# Screening crystals of space group Pmm2 that contain oxygen for a target formation energy

Which of 10 crystals of space group Pmm2 that contain oxygen has a formation energy of −2.237 eV/atom, within 0.030 eV/atom? The formation energy is calculated for one candidate at a time with PBE+U in VASP 6.6.1. Earlier calculations give the following values of volume per atom for the candidates.

| candidate | volume per atom (Å³) |
|---|---|
| BaFe7O9 | 12.12 |
| HfMn2CrO6 | 13.05 |
| Ca2NdFe3O7 | 13.52 |
| Sr2LuNi3O7 | 12.77 |
| Sr2LaNi3O7 | 13.64 |
| La3GdCl4O4 | 19.37 |
| Sr3Mn2SbO8 | 13.63 |
| V4Co7CuO16 | 10.95 |
| Mn3Fe9O16 | 11.51 |
| V3CdFe8O16 | 11.67 |

In earlier results for crystals of space group Pmm2 that contain oxygen, those with a larger volume per atom were mostly the ones with a lower formation energy. This is used to pick the next candidate.

1. The search begins with Ca2NdFe3O7, which gives −2.377 eV/atom.
2. The next candidate, Sr2LuNi3O7, has a smaller volume per atom (12.77 Å³), as the last result was too low. It gives −2.254 eV/atom.

Since the result falls within the tolerance of the target, this crystal is the answer and the search ends.